For Si2GeO6 (C222), the pressure giving a lattice parameter a of 5.0464 Å, within 0.0040 Å, was sought. The runs used PBEsol+D3(BJ) in SIESTA 5.4.2. Runs were available for 0, 2.5, 5 and 7.5 GPa, and only for these.

The run at 0 GPa came first and yielded 5.1368 Å. The result up to this point was too high, and pressure usually shortens the lattice parameters. The search accordingly moved to 2.5 GPa, where the value was 5.1042 Å. From the last two runs, a linear estimate placed the target near 6.9 GPa. Since 7.5 GPa was the closest available setting, it was used, giving 5.0485 Å. With this the target of 5.0464 Å was met within the tolerance, and the search stopped.